Finding the share of Na replaced by K that gives NaH (rock salt) a chosen mean nearest-neighbour distance

Using PBEsol in VASP 6.6.1, we vary the share of Na replaced by K for NaH (rock salt) until its mean nearest-neighbour distance comes to 2.45 Å, within 0.03 Å. Keep in mind that runs can be done only at 0, 25, 50, 75 and 100 %.

The first run, at 25 %, gives 2.53 Å.

The result lies too high. A single run shows no direction, so we add one at 50 %, giving 2.63 Å.

A straight line through the last two runs reaches the target at about 5 %. The nearest available setting is 0 %, which gives 2.40 Å.

Between 0 % and 25 % the result crosses the target of 2.45 Å, yet neither setting is close enough. The best we can offer is 0 %, which gives 2.40 Å. Interpolating linearly between the two gives an estimate of about 10 %.

The following table gives each of these runs in turn, from first to last.

\begin{tabular}{lr}
\hline
share replaced (\%) & mean nearest-neighbour distance (Å) \\
\hline
25 & 2.53 \\
50 & 2.63 \\
0 & 2.40 \\
\hline
\end{tabular}